For 12 crystals of two elements, an effective electron mass of 0.36 mₑ is sought, within 0.02 mₑ. One candidate at a time is calculated, using PBE in GPAW. The band gap of each candidate is known from earlier calculations. The values are listed below.

```
candidate         band gap (eV)
Au2S (Pn-3m)              1.840
SiO2 (P6_322)             5.471
ZrO2 (fluorite)           3.337
Al4C3 (R-3m)              1.316
Li2S3 (Cmc2_1)            1.440
Si7Ge (P-43m)             0.420
TlI (CsCl type)           1.771
Si7Ge3 (R3m)              0.370
CaSe (rock salt)          2.103
Cs2Se (P6_3/mmc)          1.838
TiO2 (Fd-3m)              3.264
CaO (rock salt)           3.693
```

Among crystals of two elements, a larger band gap has mostly been found together with a larger effective electron mass. The choice of candidates is guided by this.

The first candidate is Si7Ge. Its effective electron mass comes out as 0.29 mₑ. This is too low. So a crystal with a larger band gap is taken next: Li2S3, with 1.440 eV. It gives 0.61 mₑ. Too high a value is found. Next comes Al4C3, whose band gap is smaller, at 1.316 eV. The result is 0.35 mₑ. With this crystal, the search is complete after three runs.